Which biaxial strain in the (001) plane brings the density of SiGe (zinc blende) to 3.749 g/cm³, within 0.006 g/cm³? The answer is sought with PBE in CP2K 2026.2. Calculations are available only at the following settings: -0.75, 0, +0.75 and +1.5 %.

The first run, at 0 %, gives 3.783 g/cm³. The value so far is too high. Since stretching a crystal usually lowers its density, the next run moves to +1.5 %, which gives 3.711 g/cm³. A straight line through the last two runs reaches the target at about +0.71 %. The nearest available setting is +0.75 %, which gives 3.746 g/cm³. Here the result meets the tolerance, and the search ends.